Which pressure gives La2Y2Si3 (P-6m2) a lattice parameter a of 4.654 Å, within 0.005 Å? This is determined with PET-OMAD-S in UPET. Runs are possible only at the following settings: 0, 1.5, 3 and 4.5 GPa.

The first run, at 0 GPa, gives 4.726 Å. So far the result is too high, and because pressure usually shortens the lattice parameters, the search moves to 1.5 GPa: 4.686 Å. A straight line through the last two runs reaches the target at about 2.7 GPa. The nearest available setting, 3 GPa, gives 4.655 Å. This meets the target within the tolerance. The search ends after three runs.